The question is at what biaxial strain in the (001) plane the density of Sc2AlInN4 (P2/m) reaches 5.778 g/cm³, to within 0.007 g/cm³. It is answered by calculations with LDA in Quantum ESPRESSO 7.5. For reference, the available settings are -1.5, -1, -0.5 and 0 %, and no others.

Starting at 0 %, the result is 5.647 g/cm³. Current result too low. Physically, stretching a crystal usually lowers its density. That points towards −1 %, which returns 5.735 g/cm³. The last two runs, joined by a straight line, point to roughly −1.49 %. Running at −1.5 %, the nearest available, gives 5.779 g/cm³. Inside the tolerance, so no further runs are needed. Three runs in all.

Summary of the runs, in chronological order:

| strain (%) | density (g/cm³) |
|---|---|
| 0 | 5.647 |
| −1 | 5.735 |
| −1.5 | 5.779 |